Among 13 films that contain nitrogen, one with a minimum direct gap of 0.939 eV is sought. The tolerance is 0.090 eV. Candidates are calculated one after another with LDA in VASP 6.6.1. The following table gives the mean nearest-neighbour distance of each candidate. The values come from earlier calculations.

```
candidate	crystal structure	film	mean nearest-neighbour distance (Å)
Sc3Ga2N5(100)	C2/m	10.4 Å	2.0571
Ga3B2N5(110)	–	8 Å, B at the surface	1.6993
Si2GeN4(010)	P2_1/m	7.4 Å	1.6991
Si6AsN5O3(110)	–	14 Å, As at the surface	1.7011
LiSi2N3(110)	Cmc2_1	9.1 Å	1.7309
ZnSiN2(11-20)	R3m	9.1 Å	1.7493
Si15Sb2N18(0001)	–	7 Å, Sb at the surface	1.7856
Ga3As2N(11-20)	P3m1	7.4 Å	2.1503
B3PN2(100)	Imm2	8.3 Å	1.5893
InN(10-10)	wurtzite	9.1 Å	2.0754
InAlN2(11-20)	P3m1	8.2 Å	1.9053
ScInN2(110)	P4/mmm	11.3 Å	2.2138
BN(110)	zinc blende	16.7 Å	1.5290
```

Within films that contain nitrogen, the minimum direct gap is mostly smaller where the mean nearest-neighbour distance is larger. This rule from earlier results directs the search. The first run is for B3PN2(100). It gives 1.762 eV. The target is lower than this. A larger mean nearest-neighbour distance is needed. Si15Sb2N18(0001), with 1.7856 Å, yields 1.486 eV. A linear estimate from the last two results gives a mean nearest-neighbour distance of about 2.1746 Å. The closest remaining candidate is Ga3As2N(11-20), with 2.1503 Å. Its result is 0.839 eV. A straight line through the last two results puts the target at a mean nearest-neighbour distance of about 2.0939 Å. Among the remaining candidates, InN(10-10) comes nearest, at 2.0754 Å. It gives 0.306 eV. For InN(10-10), the value went the wrong way. The mean nearest-neighbour distance alone does not decide the outcome. The search continues. Being below the target, this calls for a smaller mean nearest-neighbour distance. The next candidate is therefore InAlN2(11-20), whose mean nearest-neighbour distance of 1.9053 Å leads to 1.046 eV. Too high a value calls for a larger mean nearest-neighbour distance. The next candidate is Sc3Ga2N5(100), at 2.0571 Å. The result is 0.941 eV. The tolerance is met. The search ends after six runs.